The question addressed is which of 10 crystals of space group C2/m has a shear modulus of 136.43 GPa, within 5.00 GPa. The shear modulus is calculated one candidate at a time with MACE-MPA-0 in MACE 0.3.16. The mean nearest-neighbour distance of each candidate, as known from earlier calculations, is listed in the following table.

```
candidate,mean nearest-neighbour distance (Å)
Co3PdGe4,2.42
BaSr2Ca15,3.95
Sc4AlInN6,2.17
V2CoNiSi8,2.33
Ta2Nb3C5,2.23
KHgSe,2.97
MnNi2Pt,2.59
Nb2As3P,2.58
Li2CeYSe4,2.80
TiPt2SnS8,2.43
```

Among crystals of space group C2/m, a larger mean nearest-neighbour distance has mostly been found together with a lower shear modulus in earlier results. The choice of the next candidate is guided by this. A first calculation was made for KHgSe, giving 7.91 GPa. Since the result was too low, Sc4AlInN6 was chosen next for its smaller mean nearest-neighbour distance of 2.17 Å. A value of 134.82 GPa was obtained. The target of 136.43 GPa is met by this crystal, so the search is ended here.